Here the question is which of 15 crystals of space group P3m1 that contain carbon reaches a density of states near the Fermi level of 0.09 states/eV per atom, within 0.02 states/eV per atom. The candidates are calculated with PBE in CP2K, one at a time. For each candidate, the volume per atom is known from earlier calculations:

```
candidate   volume per atom (Å³)
ZrNbCN                      11.8
Si4Ge2SnC3                  15.8
TaWSiC                      13.2
HfTaCN                      11.7
ZrHf2C2N                    12.4
Ti2NbCN2                    10.2
Ta2WCN2                     10.7
TaSi3Ge2C2                  14.5
NbSiGeC                     16.7
Si3GeC2                     13.2
GeSn3C2                     20.8
VBC2                         9.0
Si4GeC                      17.5
Si3Sn4C                     25.4
AlWCO                       11.8
```

For crystals of space group P3m1 that contain carbon, a larger volume per atom has mostly gone together with a lower density of states near the Fermi level in earlier results. We use this to decide which candidate to try.

1. The first candidate is GeSn3C2, with a density of states near the Fermi level of 0.17 states/eV per atom.
2. Too high. Si3Sn4C, with a larger volume per atom of 25.4 Å³, comes next. It yields 0.08 states/eV per atom.

This crystal therefore meets the target, and the search stops after two runs.